### Screening crystals that contain cadmium for a target band gap

The aim is to identify which of 9 crystals that contain cadmium has a band gap of 1.37 eV, within 0.10 eV. The band gap is calculated for one candidate at a time, using PBEsol in VASP.

Each candidate is listed below together with its mean atomic mass, which is already known.

| candidate | structure | mean atomic mass (u) |
|---|---|---|
| Mg3CdS4 | Cm | 39.20 |
| Ga2CdS4 | spinel | 54.30 |
| Cd2SeSO8 | Amm2 | 38.65 |
| Ta2CdO6 | C2/m | 63.37 |
| Mg6Cd2Hg2TeSeS8 | Pm | 61.74 |
| ZnCdGe2As4 | I-4 | 77.84 |
| CdGeBiP | R3m | 106.25 |
| Cd8TeSe4S3 | P3m1 | 89.93 |
| Mg5CdTe6 | Cm | 83.29 |

Among crystals that contain cadmium, a higher mean atomic mass has mostly been found together with a smaller band gap in earlier results, and the search is directed accordingly.

Cd2SeSO8 is taken as the first candidate. The calculated band gap is 2.19 eV. The value lies above the target. The search therefore moves to Ga2CdS4, whose mean atomic mass of 54.30 u is higher, and obtains 1.41 eV. This crystal meets the criterion, and no further candidates need to be examined.